**A search for a target density of Cu2PdSn (P2_1/m) by adjusting the biaxial strain in the (001) plane**

Calculations with PET-OMAD-S in UPET 0.3.1 are used to find the biaxial strain in the (001) plane at which Cu2PdSn (P2_1/m) has a density of 10.08 g/cm³, to within 0.01 g/cm³. At settings other than -1, -0.5, 0, +0.5 and +1 %, no runs could be done.

Starting at 0 % gives a value of 10.12 g/cm³.
Up to this point the value was too high. It is known that stretching a crystal usually lowers its density, so the search moved to +0.5 % and obtained 10.08 g/cm³.
With 10.08 g/cm³ at +0.5 %, the target is met after two runs.